I used HSE06@PBE in GPAW 26.7.0 to find which of 15 films that contain lanthanum reaches an ionisation energy of 4.614 eV. The tolerance was 0.100 eV, and each run covered one candidate. The structures were not relaxed with the method used here. That step was done with PBEsol.

From earlier calculations we have the band gap for each candidate:

| candidate | crystal structure | film | band gap (eV) |
|---|---|---|---|
| LaSO(110) | Cmce | 10.7 Å | 2.825 |
| NaLaCd4P4(100) | P2/m | 21.0 Å | 1.546 |
| LaLuY2O6(11-20) | P3m1 | 7.4 Å | 4.272 |
| LaZnAgAs2(11-20) | P3m1 | 6.4 Å | 0.967 |
| LaAlH6(11-20) | R-3m | 6.4 Å | 3.451 |
| NaLaO2(001) | I4_1/amd | 11.4 Å | 3.280 |
| La2AlGaO6(100) | I4/m | 10.8 Å | 4.976 |
| NaLaS2(110) | I4_1/amd | 8.1 Å | 3.620 |
| LaNbSi2O8(100) | I-4m2 | 3.4 Å | 3.489 |
| LaSbO4(010) | Pbcn | 12.9 Å | 4.412 |
| LaAgO2(11-20) | R-3m | 5.7 Å | 3.467 |
| La2O3(11-20) | P-3m1 | 5.9 Å | 3.744 |
| LaLuO3(11-20) | P3m1 | 7.5 Å | 4.374 |
| LaAgSO(100) | P4/nmm | 8.1 Å | 2.278 |
| La2SO2(11-20) | P-3m1 | 6.0 Å | 3.384 |

I went by a trend seen in earlier results for films that contain lanthanum. Those with a larger band gap mostly have a higher ionisation energy.

LaSO(110) came first. Its ionisation energy is 4.061 eV. Too low, so I picked La2SO2(11-20), whose band gap is larger at 3.384 eV. Its result is 4.684 eV. That matches the target of 4.614 eV. The search ends with this crystal, after two runs.